## Screening of crystals of space group P4/mmm that contain oxygen for a target Young's modulus

Among 9 crystals of space group P4/mmm that contain oxygen, a crystal with a Young's modulus of 142.7 GPa, within 7.0 GPa, was sought. The Young's modulus was calculated for one candidate at a time with MACE-MPA-0 in MACE 0.3.16.

The mean nearest-neighbour distance of each candidate, taken from earlier calculations, is listed below.

\begin{tabular}{lr}
\hline
candidate & mean nearest-neighbour distance (Å) \\
\hline
LiInO & 2.1684 \\
Mg2ZnHgO4 & 2.2561 \\
Ba2HfTaO6 & 2.2519 \\
MoTeO6 & 1.9152 \\
TiTaPb2O6 & 2.1534 \\
Sr2ZrRuO6 & 2.1818 \\
SrZrAl2O6 & 1.9956 \\
Mg2ZnSnO4 & 2.2565 \\
CaRhSO2 & 2.2443 \\
\hline
\end{tabular}

Among crystals of space group P4/mmm that contain oxygen, a larger mean nearest-neighbour distance has mostly gone with a lower Young's modulus in earlier results, and the selection was made accordingly. The calculation for LiInO, taken first, yields 81.8 GPa. Since the value falls short of the target, SrZrAl2O6 was taken next because of its smaller mean nearest-neighbour distance of 1.9956 Å. The result is 303.9 GPa. Linear estimate: a mean nearest-neighbour distance of about 2.1210 Å. Nearest remaining candidate: TiTaPb2O6, with 2.1534 Å. Result: 183.6 GPa. The search ended without a match. From the results obtained and the selection rule, the target crystal is expected to have a mean nearest-neighbour distance between 2.1534 Å and 2.1684 Å, but none of the untried candidates falls in this interval. The closest value was obtained for TiTaPb2O6, at 183.6 GPa.